Searching over the biaxial strain in the (001) plane for a wanted density of Cd2HgTe3 (I-4m2)

The task is to find the biaxial strain in the (001) plane at which Cd2HgTe3 (I-4m2) has a density of 6.67 g/cm³. A deviation of 0.01 g/cm³ is allowed. Each run uses Stillinger-Weber in LAMMPS. The calculations can be done only at -2.4, -1.6, -0.8 and 0 %.

A first run at 0 % gives 6.60 g/cm³. So far the result is too low. Since stretching a crystal usually lowers its density, we move to -1.6 %. The result is 6.70 g/cm³.

A linear estimate from the last two runs points to about -1.12 %. We take the nearest setting, -0.8 %. The result is 6.65 g/cm³. The search ends without a match. The results for -1.6 % and -0.8 % lie on either side of 6.67 g/cm³. Both miss the tolerance. We report -0.8 %, with 6.65 g/cm³, as the closest. Between the two results, a straight line reaches 6.67 g/cm³ at about -1.12 %.